For GaN (wurtzite), the strain along [0001] under uniaxial stress is sought at which the band gap comes to 3.253 eV, with a tolerance of 0.004 eV. Each run is an HSE06@PBE calculation in GPAW. All calculations start from structures relaxed beforehand with PBEsol. Calculations are available only at -2, -1, 0, +1 and +2 %.

A first calculation at 0 % yields 3.208 eV. The result lies below the target. To find out which way to move, a second run is made at -2 %, giving 3.263 eV.

The target lies between the results at -2 % and 0 %, so the next run is made at -1 %, which lies between them. It gives 3.253 eV. This lies within the tolerance, and the search ends after three runs.